The target is a band gap of 1.92 eV for AlBN2 (P-6m2), within 0.03 eV. The setting to vary is the pressure. Each run uses PBE+D3(BJ) in VASP 6.6.1. Runs are possible only at 0, 2, 4 and 8 GPa.

Start at 0 GPa. The result is 2.30 eV.
The first value was too high, and it came from an end setting. Only one direction is open. The next run uses 4 GPa and gives 1.94 eV.
This meets the target 1.92 eV. No further runs are needed.